Using LAK in VASP, we search 10 crystals of space group C2/m for one with a minimum direct gap of 1.94 eV, allowing a deviation of 0.05 eV. Candidates are calculated one at a time. Before these calculations, the structures had been relaxed with another method, PBEsol. Here are the candidates with their mean atomic mass, which is known in advance.

```
candidate   mean atomic mass (u)
Sc4AlN5                     27.7
KCu3S2                      49.0
Sc4InN5                     36.5
Cd4SiSnO8                   51.7
Pb6Te3Se2S                 151.3
Zn4SiSnO8                   38.3
Sc4GaN5                     32.0
ScGaO3                      32.5
Sc5Al2N7                    26.9
CdPb5Se6                   135.2
```

Among crystals of space group C2/m, earlier results suggest that the minimum direct gap is mostly smaller when the mean atomic mass is higher. The search makes use of this trend. The search starts with Sc4GaN5, which gives 1.88 eV. The value lies below the target. We therefore choose a crystal with a lower mean atomic mass, namely Sc4AlN5 (27.7 u), which gives 1.93 eV. This crystal is the one we were looking for, so the search ends after two runs.